To find which of 9 crystals that contain indium reaches a volume per atom of 17.1 Å³ to within 0.7 Å³, candidates were calculated in turn using SevenNet-0 as implemented in SevenNet.

For all candidates, the mean atomic mass is known beforehand, as shown below.

```
candidate          mean atomic mass (u)
In7As6P (R3m)                     91.73
In4As3P (P3m1)                    89.38
ZnIn2O4 (spinel)                  51.29
Ca3In2Sb4 (Pnnm)                  92.99
AlIn2AsN2 (P3m1)                  59.93
AlGa2InSb4 (Pmm2)                 96.04
InBN2 (P3m1)                      38.41
Al10GaInP6N6 (P1)                 30.18
Ga2InN3 (Cm)                      49.38
```

For crystals that contain indium, earlier calculations indicate that the volume per atom is mostly larger where the mean atomic mass is higher. The search made use of this.

1. For ZnIn2O4, the first crystal calculated, the volume per atom is 13.3 Å³.
2. The result lies below the target, and the search moves to a higher mean atomic mass. For In4As3P (89.38 u) the calculation yields 28.7 Å³.
3. A linear estimate from the two latest results places the target near a mean atomic mass of 60.69 u. The nearest remaining crystal is AlIn2AsN2 (59.93 u), which yields 17.2 Å³.

This crystal is therefore the one that was sought, and the search ended there.